The question here is at which strain along [010] under uniaxial stress the volume per atom of Ge3SnO8 (Immm) reaches 9.95 Å³, within 0.02 Å³, and we answer it with PBEsol calculations in VASP. Because runs can only be done at -2.4, -1.2, 0, +1.2 and +2.4 %, the question has to be settled at one of these settings.

The first run, at 0 %, gives 10.13 Å³. Our current value is too high. Physics points the way here: stretching a crystal usually gives it more volume. Following that, we moved to −1.2 % and obtained 10.04 Å³.

A linear estimate based on the last two runs suggests about −2.4 %, so the next run is at −2.4 %, which comes out at 9.96 Å³. That is close enough to the target of 9.95 Å³, and no further runs are needed.